This entry searches for the uniaxial strain along z at which CdS (wurtzite) has a pressure of 1.6 GPa, within 0.1 GPa. All runs use PBEsol in the unnamed plane-wave code. Runs are available only at -3, -2.4, -1.8, -1.2 and -0.6 %.

First run: -0.6 %, giving 0.4 GPa.

So far the value is too low. The search moves to -1.8 % because stretching a crystal lowers the pressure in it. Result: 1.1 GPa.

A straight line through the last two runs reaches the target at about -2.66 %. The nearest setting available is -2.4 %. It gives 1.6 GPa.

This meets the target of 1.6 GPa. No further runs.

Runs, in the order made:

| strain (%) | pressure (GPa) |
|---|---|
| -0.6 | 0.4 |
| -1.8 | 1.1 |
| -2.4 | 1.6 |